# Which of the crystals of space group F-43m that contain ruthenium has the wanted volume per atom

Among 10 crystals of space group F-43m that contain ruthenium, we look for one with a volume per atom of 16.2 Å³, within 0.3 Å³. Each candidate is calculated in turn with PBE in VASP.

The candidates and their known mean atomic masses are as follows.

```
candidate  mean atomic mass (u)
In4Ru                       112
Ru2C                         71
RuB5                         26
RhRu4Te                     106
Cr5Ru                        60
RuReP4                       69
HfRu5                       114
GaIr4Ru                     157
ZrRu4Si                      87
RuH4Cl                       23
```

Among crystals of space group F-43m that contain ruthenium, a higher mean atomic mass has mostly gone with a larger volume per atom in earlier results, and the search uses this.

1. We begin with RuReP4. Its volume per atom comes out as 13.6 Å³.
2. Since the value falls short of the target, ZrRu4Si follows, with a higher mean atomic mass of 87 u. It yields 15.7 Å³.
3. Based on a straight line through the last two values, the target lies at a mean atomic mass of approximately 91 u. The closest candidate not yet calculated is RhRu4Te, at 106 u, and its result is 16.1 Å³.

The search stops here, since this crystal meets the requirement. It took three runs.